To determine which of 13 films with (110) faces has a work function of 2.217 eV (tolerance 0.100 eV), successive r2SCAN+D3(BJ) calculations were performed in the unnamed code, one candidate at a time.

Values of mean nearest-neighbour distance for each candidate, taken from earlier calculations, are listed below.

```
candidate        crystal structure    film  mean nearest-neighbour distance (Å)
LaSe(110)                rock salt  12.8 Å                                2.987
Ti4Al5Ag(110)               P4/mmm   8.0 Å                                2.754
AuO(110)                    P2_1/c  14.0 Å                                2.009
Zr3Si(110)                  P4_2/n   7.7 Å                                2.754
Zr4AgAu(110)                P4/mmm   4.6 Å                                2.837
AgSe(110)              zinc blende  19.0 Å                                2.519
TaC(110)                 rock salt   4.7 Å                                2.172
TiMoN(110)                  I4_1md   5.9 Å                                1.970
HfCd(110)                   P4/nmm   8.6 Å                                2.982
TiSi2(110)                    Fddd   6.2 Å                                2.378
TiAlCu2(110)               Heusler   4.2 Å                                2.526
Hf2AlPt2Sb(110)              I-42d   8.8 Å                                2.598
Hf2InPt2Sb(110)              I-42d   6.7 Å                                2.692
```

Earlier data for films with (110) faces suggest that the mean nearest-neighbour distance and the work function vary in opposite directions: where the mean nearest-neighbour distance is larger, the work function is mostly smaller. The choice of candidates followed this pattern. The initial candidate was Ti4Al5Ag(110), whose work function came out at 4.228 eV. To lower the value, a candidate with a larger mean nearest-neighbour distance was selected. LaSe(110), with 2.987 Å, gave 2.253 eV. This crystal thus satisfies the target of 2.217 eV and concludes the search.